Target: a density of 2.483 g/cm³ for AlBN2 (Pmm2), within 0.010 g/cm³. Setting varied: pressure. Method: r2SCAN+D3(BJ) in VASP. Keep in mind that the calculations are available at 0, 1, 2 and 4 GPa and at no other settings.

Run 1 is at 0 GPa and yields 2.349 g/cm³.

At this point the result is too low. It is known that pressure raises the density. Following that, the next run uses 2 GPa, and the value there is 2.480 g/cm³.

That result is close enough to the target, and the search ends.